## Finding a crystal with a target formation energy among crystals of three elements

We want to find which of 12 crystals of three elements has a formation energy of −1.78 eV/atom, within 0.07 eV/atom. We calculate the formation energy for one candidate at a time with vdW-DF-cx in SIESTA.

We already know the mean atomic mass of all candidates, as the following table shows.

```
candidate,structure,mean atomic mass (u)
Ni2CuSn,Pmm2,74.91
In3Ag5Au4,P3m1,139.31
ReMoTe4,P-6m2,132.09
Al2TeSe,P-3m1,65.13
Rb3TaO8,I-42m,47.11
CsPbCl3,cubic perovskite,89.29
LiAsBr4,C2/m,66.91
BiVO4,Cmmm,53.99
Y2Pd2Pb,P4/mbm,119.57
MgZnSe2,P3m1,61.91
GeSnO2,Cmc2_1,55.83
Hg5SeS4,R3m,121.02
```

For crystals of three elements, earlier results link a higher mean atomic mass to a higher formation energy in most cases, and this guides the choice. We start with LiAsBr4, whose formation energy comes out at −1.16 eV/atom. To bring the result down, we look for a crystal with a lower mean atomic mass. BiVO4, at 53.99 u, gives −1.80 eV/atom. This matches −1.78 eV/atom within the tolerance, so the search ends here after two runs.